Target density for Ni6SiGe (P4/mmm): a search over biaxial strain in the (001) plane

Using Quantum ESPRESSO with PBE, the search determines the biaxial strain in the (001) plane at which the density of Ni6SiGe (P4/mmm) equals 8.63 g/cm³, within a tolerance of 0.01 g/cm³. Runs are possible only at the following settings: -3, -2, -1 and 0 %.

At -3 %, the starting point, the result is 8.73 g/cm³. The value obtained so far is too high. Because stretching a crystal usually lowers its density, the search moves to -1 %, which gives 8.55 g/cm³. A straight line through the last two runs reaches the target at about -1.9 %. The nearest available setting is -2 %, which gives 8.64 g/cm³. This result lies within the tolerance around the target of 8.63 g/cm³, so the search stops here after three runs.